Dependence of the ionisation energy of Ge (diamond) on thickness of a hydrogen-capped film with (001) faces

The thickness of a hydrogen-capped film with (001) faces at which Ge (diamond) attains an ionisation energy of 5.097 eV, within 0.020 eV, is sought through calculations with PBEsol in VASP 6.6.1. The runs are restricted to 5.7, 7.1, 8.5 and 10 Å.

A first calculation at 7.1 Å yields 4.928 eV. The result falls short of the target, and a single run fixes no direction, so a trial at 10 Å is made, giving 4.703 eV.

Since the value moved away from the target, 5.7 Å, on the opposite side, is tried: 5.093 eV. This is within the tolerance of the target, and the search ends.

The runs described above are listed below in the order performed.

| thickness (Å) | ionisation energy (eV) |
|---|---|
| 7.1 | 4.928 |
| 10 | 4.703 |
| 5.7 | 5.093 |